Looking among crystals of space group P3m1 that contain silicon for one with the wanted formation energy

Among 10 crystals of space group P3m1 that contain silicon, I looked for one with a formation energy of -0.4797 eV/atom to within 0.0200 eV/atom. The calculations were done with PBEsol in VASP 6.6.1, one candidate at a time.

Here is the volume per atom of each candidate, as known from earlier calculations:

```
candidate,volume per atom (Å³)
Si5SnC6,11.22
SiGe3,21.95
CoNiPtSi6,13.75
SiSn3,30.73
TiNi3PtSi,12.38
Co2Ni6Si3Ge,10.74
CaGaSiH,16.49
TiCoNiSi6,13.86
SiPb3,34.99
Pd3Pt2Si3Ge2,16.60
```

In earlier results for crystals of space group P3m1 that contain silicon, the ones with a larger volume per atom were mostly also the ones with a higher formation energy, and that guided the order of the search.

1. I started with Si5SnC6, which gave -0.0053 eV/atom.
2. The value is too high, so the next choice was Co2Ni6Si3Ge, whose volume per atom is smaller at 10.74 Å³. It came out at -0.4902 eV/atom.

That matches the target of -0.4797 eV/atom within the tolerance, so this is the crystal I was looking for. It took two runs to find it.